Among 12 crystals with the Heusler structure, a crystal is sought whose elastic constant C11 is 180.20 GPa, within 10.00 GPa. Each candidate is calculated in turn with MACE-MPA-0, using MACE.

Earlier calculations give the mean nearest-neighbour distance of each candidate, listed below.

\begin{tabular}{lr}
\hline
candidate & mean nearest-neighbour distance (Å) \\
\hline
Ni2MoSn & 2.6421 \\
TaAlRu2 & 2.6767 \\
AlFe2W & 2.5269 \\
CsNa2P & 3.2747 \\
TiZn2Pt & 2.6742 \\
AuPd2Sn & 2.8278 \\
CsNa2Sb & 3.4990 \\
CsNa2Bi & 3.5833 \\
CsNa2As & 3.3388 \\
ZnNi2Ge & 2.5228 \\
Ag2AuSn & 2.9402 \\
MgInNi2 & 2.6815 \\
\hline
\end{tabular}

Within crystals with the Heusler structure, earlier data show that crystals with a larger mean nearest-neighbour distance mostly have a lower elastic constant C11. This is used to direct the search.

The first candidate is Ag2AuSn, whose elastic constant C11 comes out as 59.28 GPa. The value lies below the target. The next candidate has a smaller mean nearest-neighbour distance: Ni2MoSn, at 2.6421 Å, which gives 185.16 GPa. This lies within the tolerance of the target, and the crystal is the one looked for. The search ends after two runs.